## The minimum direct gap across crystals of three elements and the search for a match

We searched 8 crystals of three elements for a minimum direct gap of 2.052 eV (within 0.060 eV). The minimum direct gap of each candidate was computed in turn with PBE in VASP.

The following table collects the formation energy for each candidate, as obtained in earlier calculations.

```
candidate         formation energy (eV/atom)
NbAgN2 (R-3m)                          -0.18
Mg4ZnO5 (Immm)                         -2.45
Si3SnS8 (C2)                           -0.55
Si2TeS3 (C2)                           -0.46
ScTaO4 (Cmmm)                          -3.16
RbLiS (P6_3/mmc)                       -1.15
Li3InO2 (R-3m)                         -1.22
Al2SbP (P3m1)                          -0.30
```

In earlier results for crystals of three elements, candidates with a higher formation energy mostly had a smaller minimum direct gap, so we let the formation energy steer the search.

1. For Al2SbP, the first candidate, we obtain 0.201 eV.
2. Since the value is too low, the next candidate should have a lower formation energy. We chose Mg4ZnO5, with -2.45 eV/atom, and found 3.354 eV.
3. Drawing a straight line through the last two points, we expect the target at a formation energy of roughly -1.56 eV/atom. Li3InO2, at -1.22 eV/atom, is the nearest of those remaining and gives 1.311 eV.

Our results, together with the rule that guided the search, narrow the formation energy of the wanted crystal to a window from -2.45 eV/atom to -1.22 eV/atom. No untried candidate lies in that window, so the search ends here after three runs. The closest result was 1.311 eV for Li3InO2.